## AlAs (zinc blende): biaxial strain in the (001) plane needed for a given maximum zone-centre phonon frequency without LO shift

AlAs (zinc blende), maximum zone-centre phonon frequency without LO shift. Want 351 cm⁻¹, within 1 cm⁻¹. Will scan biaxial strain in the (001) plane. PBE calculations in Quantum ESPRESSO. We can compute at -1.5, -0.75, 0, +0.75 and +1.5 % and at no other settings.

Initial setting 0 %. Got 346 cm⁻¹. Too low. One run does not show which way to go. Second run at −0.75 %: 351 cm⁻¹. The result is within the tolerance. The search is finished after two runs.